The candidates are 13 crystals that contain indium, and the target is a degree of spin polarisation near the Fermi level of 62.4 %, within 2.0 %. Calculations with PBEsol in GPAW treat them one at a time. The calculations rest on structures relaxed earlier with PBE. The table gives the known mean atomic mass of every candidate.

\begin{tabular}{lrr}
\hline
candidate & structure & mean atomic mass (u) \\
\hline
MnInNi2 & Heusler & 71.8 \\
In2Co3 & R-3m & 81.3 \\
Mn6AlIn & Pm-3 & 58.9 \\
In2Fe3 & R-3m & 79.4 \\
TiInAs2 & P3m1 & 78.1 \\
InCoO3 & P6\_3/mmc & 44.4 \\
InFeO3 & P6\_3/mmc & 43.7 \\
V6AlIn & Pm-3 & 55.9 \\
CeIn2As2 & P-3m1 & 103.9 \\
MnInO3 & P6\_3/mmc & 43.6 \\
InCoAu2Sn & P3m1 & 137.3 \\
MnInPt & P6\_3/mmc & 121.6 \\
In2Co2AgAu & P-6m2 & 108.7 \\
\hline
\end{tabular}

Among crystals that contain indium, a higher mean atomic mass mostly goes with a higher degree of spin polarisation near the Fermi level, according to earlier results. The search uses this trend to pick the next candidate. The search opens with In2Fe3, at 51.0 %. The next candidate, In2Co2AgAu, has a higher mean atomic mass of 108.7 u, chosen because the last result was too low. Its result is 66.0 %. A linear estimate from the last two results places the target near a mean atomic mass of 101.7 u. The closest remaining candidate is CeIn2As2 (103.9 u), which yields 73.9 %. Contrary to the rule of thumb, CeIn2As2 takes the value further from the target, which shows that the mean atomic mass alone does not decide it. The search goes on. Since the result exceeds the target, the next choice is In2Co3, whose mean atomic mass of 81.3 u is lower. It yields 61.4 %. The search therefore ends here, with this crystal as the one sought.